Task: among 13 crystals that contain bismuth, find one with a minimum direct gap of 2.7 eV to within 0.1 eV. Candidates are calculated one after another with LDA in VASP. Each candidate's formation energy is known from previous calculations and listed below.

```
candidate	formation energy (eV/atom)
Bi4TeSO4 (Cmmm)	-1.19
Bi2TeSeS (R3m)	-0.30
InBiSO2 (I4mm)	-1.21
Ba6Na2BiAsO12 (R-3)	-2.48
TaSn2BiO6 (I4/m)	-1.93
Li2BiCl5 (I4/m)	-1.52
LiMgBi (half-Heusler)	-0.48
NaNbBi2O6 (P4mm)	-2.00
SnPbBi2O6 (R3)	-1.58
Rb2LiBiCl6 (P4/mmm)	-1.67
KTi2BiO6 (Pmm2)	-2.85
KHf2BiO6 (Fm-3m)	-2.93
NaBiF4 (R-3m)	-2.71
```

In earlier results for crystals that contain bismuth, those with a higher formation energy mostly showed a smaller minimum direct gap. So we lean on the formation energy when choosing.

We started with Bi2TeSeS. Its minimum direct gap comes out at 0.7 eV.

Below target. Next is TaSn2BiO6, with a lower formation energy (-1.93 eV/atom). Result: 1.6 eV.

That falls short. Trying a lower formation energy with KTi2BiO6 (-2.85 eV/atom) gives 2.7 eV.

This is the crystal we were looking for, found after three runs.